**Adjusting pressure to reach a chosen lattice parameter c in VWO5 (I4mm)**

Goal for VWO5 (I4mm): find the pressure that gives a lattice parameter c of 8.836 Å, to within 0.030 Å. Runs are done in VASP at the PBE level. The available settings are 0, 3, 6 and 12 GPa, and no others can be run.

Starting at 0 GPa, the calculation gives 8.998 Å.
So far the value is too high. Known from physics: pressure usually shortens the lattice parameters. Next run uses 3 GPa and gives 8.848 Å.
That is within the tolerance of the target, so the search stops here.